Here the lattice parameter c of Sc2AsTe (R-3m) should come out at 7.1344 Å, within 0.0300 Å. The unknown is the share of Sc replaced by Y. We search for it with MACE-MPA-0 runs in MACE. Bear in mind that the runs are limited to 0, 33.3, 50, 83.3 and 100 %.

A first calculation at 83.3 % gives 7.4203 Å. That is too high. One run cannot show which way to go, so we try a second setting, at 33.3 %. It gives 7.1953 Å.

The value moved towards the target but did not reach it. So we carry on to 0 %. It gives 7.0602 Å. We stop here with no setting found. Between the neighbours 0 % and 33.3 %, the results straddle 7.1344 Å. Neither is within the tolerance. 33.3 % is nearest, giving 7.1953 Å. A straight line through both results hits the target at around 18 %.